# Finding the strain along [001] under uniaxial stress that gives Nb2Co2SiGe (P-4m2) a chosen density

At what strain along [001] under uniaxial stress is the density of Nb2Co2SiGe (P-4m2) equal to 7.691 g/cm³, within 0.009 g/cm³? PBEsol calculations in Quantum ESPRESSO give the answer. The available settings are -2.4, -1.2, 0, +1.2 and +2.4 %, and no others can be run.

At 0 % the result is 7.623 g/cm³. -1.2 % comes next, because stretching a crystal usually lowers its density and the value so far is too low. It gives 7.665 g/cm³. A linear estimate from the last two runs puts the target near -1.9 %. The closest setting, -2.4 %, gives 7.708 g/cm³. No setting meets the target. -2.4 % and -1.2 % are neighbours, and the target lies between their results, but neither is within the tolerance. The closest is -2.4 %, with 7.708 g/cm³. A straight line between the two results reaches 7.691 g/cm³ at about -1.9 %.